At which pressure does HgTe (zinc blende) have a shortest interatomic distance of 2.835 Å, within 0.004 Å? Calculations with r2SCAN in the unnamed plane-wave code provide the answer. The calculations can only be run at the following settings: -2, 0, 0.9, 2.1, 9, 22.5 and 30 GPa.

At 0 GPa, the starting point, the result is 2.846 Å.

Our current result is too high. We know from physics that pressure usually brings the atoms closer together. This points to 0.9 GPa as the next setting, and the calculation gives 2.826 Å.

No setting meets the tolerance. The target of 2.835 Å falls between the results for the neighbouring settings 0 GPa and 0.9 GPa, and there is no setting between these two to try. Of the two, 0.9 GPa comes closer, giving 2.826 Å. Interpolating linearly, we would expect the target near 0.50 GPa.